We searched for the share of As replaced by P that brought the lattice parameter a of TaVSi2As2 (P4mm) to 3.39 Å, to within 0.01 Å, using PBEsol calculations in the unnamed plane-wave code. Only a fixed set of settings was available for the simulations: 0, 25, 50, 75 and 100 %.

The first run, at 0 %, gave 3.42 Å.

The first run had used the setting at one end of the range, and its value came out too high. That left only settings on one side, so the next run used 50 %, which gave 3.39 Å. That was close enough to 3.39 Å, and the search ended after two runs.